## Search over pressure for a target elastic constant C11 in GeO2 (rutile)

Calculations with PET-OMAD-S in UPET serve to locate the pressure at which GeO2 (rutile) reaches an elastic constant C11 of 294.9 GPa, within 1.0 GPa. Runs are possible at 0, 4, 8 and 12 GPa only, so the answer has to be one of these settings.

The search begins at 0 GPa, with a result of 282.7 GPa. A value below the target came from the very first run, which used an extreme setting. Only the settings on the opposite side are left, and 8 GPa is tried next, giving 294.5 GPa. That result lies close enough to 294.9 GPa, so no further run is needed.